SiO2 (P6_222): finding the biaxial strain in the (10-10) plane that gives a target band gap

The question addressed by these HSE06@PBE calculations in GPAW is at which biaxial strain in the (10-10) plane the band gap of SiO2 (P6_222) equals 7.566 eV, within a tolerance of 0.002 eV. Structural relaxation was carried out in advance with r2SCAN, and the values were calculated for those structures. Runs can be performed at -2, -1, 0, +1 and +2 %, and at no settings in between.

The search begins at 0 %, with a result of 7.528 eV. The result falls short of the target, and one run is not enough to tell which way to go. At +1 %, the second run yields 7.465 eV. A linear estimate from the last two results places the target near -0.6 %, so the next run is at -1 %, the closest available setting. It yields 7.561 eV. The direction was correct, but the step fell short. Continuing to -2 % gives 7.567 eV. Since this falls within the tolerance, the search is finished.